For MgZnO2 (Pmn2_1), the strain along [001] under uniaxial stress is varied until the band gap lies within 0.01 eV of 1.83 eV. The band gap at each setting is calculated with optB88-vdW in VASP. All calculations used structures relaxed beforehand with PBE. Runs are available only at -1.5, 0, +1.5 and +3 %.

We begin at +3 % and obtain 1.78 eV. With the first run at an end of the range and its result too low, the remaining candidates lie on one side. +1.5 % is run next and gives 1.83 eV. The value falls inside the tolerance, and the search ends here.